**Screening of crystals that contain silicon for a target density**

Among 12 crystals that contain silicon, the one with a density of 15.208 g/cm³, within 0.400 g/cm³, is sought. The density is calculated for one candidate at a time with SevenNet-l3i5 in SevenNet. The candidates are listed below together with their mean atomic masses, which are known in advance.

| candidate | mean atomic mass (u) |
|---|---|
| ZrHfCoNi3Si4 (P2) | 62 |
| Pt2Si (P6_3/mmc) | 139 |
| Si4GeSnN8 (P1) | 30 |
| SiGeO4 (Pmma) | 27 |
| TiSiGeO6 (P2) | 27 |
| Co2Ni3Si10 (Immm) | 38 |
| SnSiO4 (P6_3mc) | 35 |
| YRe2SiC (Cmcm) | 100 |
| Ta2NbSi6 (C222) | 69 |
| ZrCo6Si3Ge3 (P-6m2) | 57 |
| HfSiSn2O8 (Immm) | 48 |
| Ta2Si (I4/mcm) | 130 |

For crystals that contain silicon, a higher mean atomic mass has been found in earlier results to go mostly with a higher density, and the selection was guided accordingly.

The calculation for ZrCo6Si3Ge3, chosen as the first candidate, gives 7.543 g/cm³. Since the value is too low, the search moves to a higher mean atomic mass. For Pt2Si, with 139 u, 15.239 g/cm³ is obtained. This crystal is thus the one sought, and no further candidates were calculated. In total, two runs were made.